### Screening crystals that contain zinc by mean nearest-neighbour distance

Which of these 11 crystals that contain zinc has a mean nearest-neighbour distance of 2.21 Å, give or take 0.02 Å? We work through them one by one with r2SCAN+SOC runs in the unnamed code. Here is the mean atomic mass for every candidate, known before the search:

```
candidate      structure  mean atomic mass (u)
ZrZn4Sb2As2       P4/mmm                 82.90
Zn2AlCu5          I4/mmm                 59.43
TiZnAg2          Heusler                 82.25
TiZnRh2          Heusler                 79.77
HfZn2        cubic Laves                103.08
ZrZn4As2N2        P4/mmm                 58.96
ZnHg3Te4           P-43m                147.19
Zn3CdTe2SeS           Cm                 84.35
ZnCdTe2            P-4m2                108.25
MgZnTe2            P-31m                 86.22
ZnTe           NiAs type                 96.49
```

Earlier results for crystals that contain zinc show that those with a higher mean atomic mass mostly have a larger mean nearest-neighbour distance, which helps pick the next candidate.

Zn2AlCu5 goes first and gives 2.56 Å. Since the value exceeds the target, the next candidate is ZrZn4As2N2, whose mean atomic mass is lower at 58.96 u. Its result is 2.21 Å. This is the crystal we were looking for, found after two runs.